The task is to determine at which biaxial strain in the (001) plane the strain normal to the plane of Ba2ZrTiO6 (P4/mmm) comes to 1.4 % within 0.1 %. Each run is a SevenNet-0 calculation in SevenNet. Only the settings -2, -1, +1 and +2 % are open to calculation, so the search proceeds over this list alone.

At +2 %, the starting point, the result is −1.2 %.

So far the value is too low. Since a crystal that is stretched in a plane usually gets thinner across it, the next setting should lie on the side that corrects this, and we therefore try −1 %, which gives 0.7 %.

A straight line through the last two runs reaches the target at about −2.1 %. The nearest available setting is −2 %, and it gives 1.4 %.

The result lies within the tolerance, and the search for 1.4 % is complete after three runs.